Among 10 cadmium-doped crystals, we seek one whose change in volume per atom equals -0.32 % within 0.08 %. The change in volume per atom is computed with r2SCAN in VASP, for a single candidate per run.

We begin from values obtained in earlier calculations. The distance to the site's neighbours of each candidate is shown below.

| candidate | crystal structure | defect | mean distance to neighbours (Å) |
|---|---|---|---|
| Al2CuRu | P4/mmm | Cd-doped, cell of 32 atoms | 2.6577 |
| AlAs | rock salt | Cd-doped, cell of 32 atoms | 2.7598 |
| Ca2Cu6P5 | I4/mmm | Cd-doped, cell of 26 atoms | 3.0290 |
| In2Ag3Sn | P4/mmm | Cd-doped, cell of 24 atoms | 3.0411 |
| MgHfB4 | Pmmm | Cd-doped, cell of 24 atoms | 2.5680 |
| InN | zinc blende | Cd-doped, cell of 32 atoms | 2.2497 |
| NaLuS2 | R-3m | Cd-doped, cell of 28 atoms | 2.8468 |
| AlGa2As3 | P6_3mc | Cd-doped, cell of 36 atoms | 2.6018 |
| Al2Ga3InN6 | P3m1 | Cd-doped, cell of 48 atoms | 2.1720 |
| LiGaTe2 | I-42d | Cd-doped, cell of 40 atoms | 2.8140 |

The choice is guided by earlier results for cadmium-doped crystals. In those, crystals with a larger distance to the site's neighbours mostly show a smaller change in volume per atom.

The first calculation, for Cd-doped AlGa2As3, gives 1.05 %. The value exceeds the target. A candidate with a larger distance to the site's neighbours is Cd-doped In2Ag3Sn (3.0411 Å), and its result is -0.60 %. A straight line through the two latest points gives a distance to the site's neighbours of about 2.9666 Å. The nearest candidate left is Cd-doped Ca2Cu6P5 (3.0290 Å), which gives 0.21 %. After three runs, the search comes to an end without finding the crystal. With a target of -0.32 %, the results and the guiding rule narrow the distance to the site's neighbours to the range from 3.0290 Å to 3.0411 Å. None of the candidates not yet computed lies inside it. The result closest to the target was that of Cd-doped In2Ag3Sn, at -0.60 %.